Calculations with PBEsol in VASP are used to identify the biaxial strain in the (001) plane that brings the maximum zone-centre phonon frequency without LO shift of HfGe2SnO8 (Cmm2) to 788.2 cm⁻¹, within 2.0 cm⁻¹. Results can be obtained at 0, +0.75, +1.5 and +2.25 %, and at no other settings.

A first calculation is carried out at +2.25 % and returns 761.9 cm⁻¹.

Because the initial run employed an extreme setting and its result fell short of the target, the search can continue in one direction only. The setting +0.75 % is taken next and yields 789.0 cm⁻¹.

This value lies within the tolerance, and the search concludes.

The exact target of 788.2 cm⁻¹ would, according to interpolation between the runs, be attained at about +0.794 %.